## Tuning the mean nearest-neighbour distance of TiRe2Mo (Heusler) by biaxial strain in the (110) plane

Target: a mean nearest-neighbour distance of 2.60 Å for TiRe2Mo (Heusler), within 0.01 Å. The setting varied is biaxial strain in the (110) plane, and the mean nearest-neighbour distance is calculated with PBEsol using VASP 6.6.1. Runs are available only at -3, -2, -1 and 0 %.

Starting at 0 % yields 2.68 Å. Current result: too high. It is known that stretching a crystal usually moves its atoms apart. That points to −2 %, which gives 2.63 Å.

A straight line through the last two runs reaches the target at about −3.2 %. The nearest available setting is −3 %, which gives 2.60 Å. Since this is within tolerance, the search ends after three runs.

Below is the complete list of runs, kept in the order they were performed.

| strain (%) | mean nearest-neighbour distance (Å) |
|---|---|
| 0 | 2.68 |
| −2 | 2.63 |
| −3 | 2.60 |